We want the number of layers that brings the band gap of InS (P6_3/mmc) to 2.812 eV, with a tolerance of 0.040 eV. To find it, we run calculations with HSE06 in VASP at several settings. Before these calculations, the crystal structures had been relaxed with PBE+D3(BJ). Keep in mind that results can be obtained for 1, 2, 3 and 4 layers only, so those are the settings we can check.

Run one is at 3 layers and yields 2.066 eV. The result falls short, and we do not yet know which way to move. Trying 2 layers gives 2.304 eV. The last step went the right way but not far enough, so we go further to 1 layer. This gives 2.838 eV. We are within the tolerance now, and the search stops.